MgZnO2 (P3m1): share of Mg replaced by Cd required for a target Debye temperature

Calculations with SevenNet-l3i5 in SevenNet 0.13.0 serve to find the share of Mg replaced by Cd at which the Debye temperature of MgZnO2 (P3m1) equals 467.2 K within 9.0 K. Runs could be performed at 0, 33.3, 66.7 and 100 % and at no other settings.

Starting at 66.7 %, the result is 333.2 K. With the value too low and only one run so far, a second run at 0 % is needed. It yields 467.4 K. This lies within the tolerance, and the search ends after two runs. Interpolation between the runs puts exactly 467.2 K at about 0.1 %.